The search covers 10 crystals of space group R3m that contain antimony for a volume per atom of 28.027 Å³, within 0.300 Å³. Each candidate is run separately with LDA in Quantum ESPRESSO 7.5.

Already known for all candidates is the mean atomic mass:

| candidate | mean atomic mass (u) |
|---|---|
| AlGa3Sb4 | 90.40 |
| SbAs | 98.34 |
| Al2SbP | 51.67 |
| Al4SbAs2P | 51.31 |
| In2SbAs | 106.58 |
| Ga4SbAs2P | 72.68 |
| Sb2Te2Se | 115.54 |
| GaAlSb2 | 85.06 |
| Al2SbAs | 62.66 |
| InAlSb2 | 96.33 |

The choice is guided by earlier results for crystals of space group R3m that contain antimony: a higher mean atomic mass has mostly come with a larger volume per atom.

Starting with Ga4SbAs2P, the calculated volume per atom is 22.770 Å³. The result is too low. Next comes Sb2Te2Se, whose mean atomic mass is higher (115.54 u). It gives 28.710 Å³. Linear estimate: a mean atomic mass of about 110.61 u. Nearest remaining candidate In2SbAs (106.58 u), result 30.368 Å³. The result for In2SbAs moved away from the target, against the rule of thumb, so mean atomic mass is not all that counts. The search goes on. To come down, the next choice is AlGa3Sb4, whose mean atomic mass of 90.40 u is lower. It gives 27.835 Å³. The result meets the target of 28.027 Å³, which ends the search with this crystal.